Band gap of Si (diamond) as a function of thickness of a hydrogen-capped film with (111) faces

Calculations with LDA, performed in FLEUR MaX-R8.1, are used to determine the thickness of a hydrogen-capped film with (111) faces at which Si (diamond) attains a band gap of 1.05 eV, within 0.03 eV. The structures used here had been relaxed previously with a separate method, PBE. Runs are restricted to the settings 6.3, 9.5, 12.6 and 15.8 Å.

At 15.8 Å, the first run yields 0.82 eV. The value from the first run was too low, and that run already used an extreme setting. So the search can only go one way. 9.5 Å comes next and gives 1.04 eV. As this is within the tolerance of the target value, no further runs were made. The search required two runs.